Search for a minimum direct gap target among crystals that contain zinc

Target: minimum direct gap = 1.5 eV ± 0.1 eV. Candidates: 11 crystals that contain zinc. Method: PBE in CP2K 2026.2, one candidate per run. The atomic positions and cell shapes come from an earlier relaxation with LDA.

The mean atomic mass of each candidate, known beforehand, is given in the table.

```
candidate,mean atomic mass (u)
Zn4WO7 (F-43m),46.4
Zn2SiO4 (I-42m),31.8
MgZn5Se6 (P3m1),68.8
Zn5CdTe6 (C222),100.4
Zn3Cd2Se2S3 (R3m),67.5
Zn4CdTe5 (I-4m2),101.2
MgZnO2 (Cm),30.4
MgZn5O6 (P3m1),37.3
MgZn5S6 (P3m1),45.3
ZnCdF4 (Cmmm),42.3
ZnSe (zinc blende),72.2
```

Earlier results for crystals that contain zinc show that those with a higher mean atomic mass mostly have a smaller minimum direct gap. This guides the choice of the next candidate.

Run 1: Zn4WO7, 2.9 eV. Since the value lies above the target, ZnSe is chosen for its higher mean atomic mass of 72.2 u. It yields 1.5 eV. This crystal is the one sought, and the search ends after two runs.